# Screening chlorine-doped crystals that contain sulfur for a target substitution energy

We sought which of 11 chlorine-doped crystals that contain sulfur has a substitution energy of -0.592 eV, within 0.050 eV, calculating the substitution energy one candidate at a time with r2SCAN+D3(BJ) in VASP. From earlier calculations, the distance to the site's neighbours is available for all candidates. These values are listed below.

| candidate | crystal structure | defect | mean distance to neighbours (Å) |
|---|---|---|---|
| TaSn2Se4S2 | P3m1 | Cl-doped, cell of 36 atoms | 2.8037 |
| TaReMo2S8 | Pmm2 | Cl-doped, cell of 24 atoms | 2.4968 |
| HfSnSe3S | P3m1 | Cl-doped, cell of 24 atoms | 2.7801 |
| HfSnS4 | P3m1 | Cl-doped, cell of 24 atoms | 2.6535 |
| ZrHf2Se4S2 | Cm | Cl-doped, cell of 27 atoms | 2.6969 |
| ZrPtSe2S2 | P3m1 | Cl-doped, cell of 24 atoms | 2.6750 |
| Sn3Se4S2 | P-3m1 | Cl-doped, cell of 36 atoms | 2.7751 |
| TiMoS4 | P-6m2 | Cl-doped, cell of 24 atoms | 2.4942 |
| TiSnTe2S2 | P3m1 | Cl-doped, cell of 24 atoms | 2.8206 |
| TaMoS4 | P-6m2 | Cl-doped, cell of 24 atoms | 2.4976 |
| WMoTeS3 | P3m1 | Cl-doped, cell of 24 atoms | 2.5495 |

In earlier results for chlorine-doped crystals that contain sulfur, crystals with a larger distance to the site's neighbours mostly had a lower substitution energy, which guides the selection here. The first candidate is Cl-doped TaSn2Se4S2, with a calculated substitution energy of -0.764 eV. Being too low, this led us to a candidate with a smaller distance to the site's neighbours, namely Cl-doped Sn3Se4S2 (2.7751 Å), for which the calculation gives -0.640 eV. This matches the target of -0.592 eV within the tolerance, so this crystal is the one in question.